Our goal is a band gap of 0.28 eV, within 0.06 eV, among 13 crystals that contain gallium. We compute the band gap of one candidate after another with PBEsol in SIESTA 5.4.2.

We already know the mean nearest-neighbour distance of each candidate from previous calculations. The values are as follows.

\begin{tabular}{lrr}
\hline
candidate & structure & mean nearest-neighbour distance (Å) \\
\hline
Ga5Sb4As & I-4m2 & 2.62 \\
KGaSeO & Pmm2 & 2.22 \\
Ga3InN4 & P3m1 & 1.97 \\
KMg2Ga & F-43m & 3.22 \\
GaAgSe2 & I-42d & 2.49 \\
Al2Ga4AsP5 & Pmm2 & 2.38 \\
Ga2InSbP2 & Imm2 & 2.45 \\
GaBP2 & P-4m2 & 2.11 \\
GaSbTe2Se & C2 & 2.71 \\
AlGa3InAs4P & Cm & 2.45 \\
Na3GaF6 & Fm-3m & 2.12 \\
Y2ScGaN4 & P2/m & 2.26 \\
AlGa4Sb4As & Cm & 2.59 \\
\hline
\end{tabular}

For crystals that contain gallium, earlier results link a larger mean nearest-neighbour distance to a smaller band gap in most cases. We let this steer the search.

The first candidate is Al2Ga4AsP5. It gives 1.38 eV. The value is too high. Next comes Ga5Sb4As, whose mean nearest-neighbour distance of 2.62 Å is larger, and it gives 0.00 eV. A straight line through the last two results puts the target at a mean nearest-neighbour distance of about 2.57 Å. Of the candidates left, AlGa4Sb4As comes nearest (2.59 Å), and it gives 0.18 eV. We need a higher value, so we choose GaAgSe2, with a smaller mean nearest-neighbour distance of 2.49 Å. Its result is 0.31 eV. That value matches the target, 0.28 eV, and the search ends after four runs.